The goal here is to find, among 10 crystals that contain arsenic, one with a minimum direct gap of 0.744 eV, within 0.090 eV. Candidates were calculated one after another with PBEsol+D3(BJ) in GPAW 26.7.0. The mean nearest-neighbour distance of each candidate is known from earlier calculations and listed below.

```
candidate	structure	mean nearest-neighbour distance (Å)
B3AsP2	P3m1	1.9558
In2AsP	P-4m2	2.5485
In3AsP2	P3m1	2.5316
NaAsF6	R-3	1.8284
Al2BAsP2	I-4m2	2.2136
Mg3As2	P-3m1	2.6324
AlGa2As2P	I-4m2	2.4013
Al3AsP2	P3m1	2.3657
Al3SbAsP	P3m1	2.4325
Ga3AsP2	P3m1	2.3678
```

Earlier data on crystals that contain arsenic point the way here. Those with a larger mean nearest-neighbour distance mostly show a smaller minimum direct gap.

Starting with In3AsP2, the calculated minimum direct gap is 0.319 eV. The value falls short, which points to a crystal with a smaller mean nearest-neighbour distance. Next is Al3SbAsP (2.4325 Å), giving 0.771 eV. That settles it. This crystal is the one looked for, after two runs in total.